Which of 17 crystals with the Heusler structure has a transverse speed of sound of 2.473 km/s, within 0.060 km/s? Candidates are calculated one after another with PBEsol in the unnamed code.

Each candidate's mean nearest-neighbour distance, taken from earlier calculations, is shown in the following table.

```
candidate	mean nearest-neighbour distance (Å)
Li2TiAl	2.66
FeRu2Sn	2.66
Ti2VPt	2.67
TiNbMo2	2.74
CoRu2Sn	2.65
TiAl2Pt	2.68
FeRu2Pb	2.70
Al2RhOs	2.58
InFeCo2	2.55
ZrAlCu2	2.67
MgNi2Sn	2.64
TaAlFe2	2.53
TaNb2W	2.80
LiIr2Si	2.49
GaFeCo2	2.44
Ti2RuMo	2.67
AlFeCo2	2.44
```

Earlier results for crystals with the Heusler structure show that those with a larger mean nearest-neighbour distance mostly have a lower transverse speed of sound. This guides the choice among the candidates. The first candidate is TaNb2W, with a transverse speed of sound of 2.095 km/s. Since the result falls short of the target, TiNbMo2 follows, its mean nearest-neighbour distance being smaller at 2.74 Å. The result is 2.319 km/s. From a linear estimate the target lies near a mean nearest-neighbour distance of 2.70 Å. Among the candidates left, FeRu2Pb at 2.70 Å is closest. It returns 2.432 km/s. With this result, the crystal sought has been found, and the search stops after three runs.